### NaSbF6 (Fm-3m): finding the pressure that gives a chosen minimum direct gap

We seek the pressure at which the minimum direct gap of NaSbF6 (Fm-3m) comes to 5.14 eV, within 0.02 eV. Each run is a calculation with PBEsol in VASP 6.6.1. The settings open to calculation are 0, 2.5, 5 and 10 GPa.

The first run, at 0 GPa, gives 5.02 eV.

With the first run at the edge of the range and its value too low, one side of the range is closed. The next run is at 2.5 GPa. Its value is 5.14 eV.

This meets the target of 5.14 eV within the tolerance. The search stops after two runs.